## Finding the strain along [001] under uniaxial stress that gives Cu3N (ReO3 type) a chosen density

Task: find the strain along [001] under uniaxial stress that brings the density of Cu3N (ReO3 type) to 6.427 g/cm³. The result may deviate by 0.008 g/cm³. We compute with PBEsol in Quantum ESPRESSO 7.5. The search is limited to the settings -3.6, -2.4, -1.2 and 0 %.

First run: at 0 %, the value is 6.370 g/cm³. The value so far is too low. We know that stretching a crystal usually lowers its density. The next setting is therefore −1.2 %. It gives 6.428 g/cm³. This is within the tolerance. The search ends.